We search 13 crystals of four elements for a formation energy of -2.82 eV/atom, allowing 0.10 eV/atom. The formation energy of each candidate is computed separately with PBEsol in GPAW 26.7.0.

For each candidate, the mean nearest-neighbour distance is known from earlier calculations and is shown below.

\begin{tabular}{lrr}
\hline
candidate & structure & mean nearest-neighbour distance (Å) \\
\hline
Ge4Te2SeS & Pm & 2.66 \\
Sn4TeSe4S3 & P3m1 & 2.66 \\
SrCaTi2O6 & P4mm & 2.04 \\
Ti6AlInC2 & Pmma & 2.25 \\
MnZn3Te3Se & Amm2 & 2.54 \\
CaAl2SnO6 & R-3 & 1.96 \\
ZrTiNbN3 & P3m1 & 2.17 \\
Ta3Ga2Mo3C4 & P3m1 & 2.24 \\
Hf2SiGeO8 & Immm & 1.88 \\
Mg3Cd4Te6Se & Cm & 2.74 \\
Ba3CaRu2O9 & P-3m1 & 2.13 \\
HfTi2GeO8 & P2 & 1.92 \\
Rb2Mg2SbP & P4mm & 3.01 \\
\hline
\end{tabular}

The choice is guided by earlier results for crystals of four elements: where the mean nearest-neighbour distance is larger, the formation energy is mostly higher as well. Starting with CaAl2SnO6, we obtain -2.66 eV/atom. The result exceeds the target. We move to a smaller mean nearest-neighbour distance and take HfTi2GeO8 (1.92 Å), which yields -2.83 eV/atom. The result is close enough to -2.82 eV/atom, and this crystal completes the search.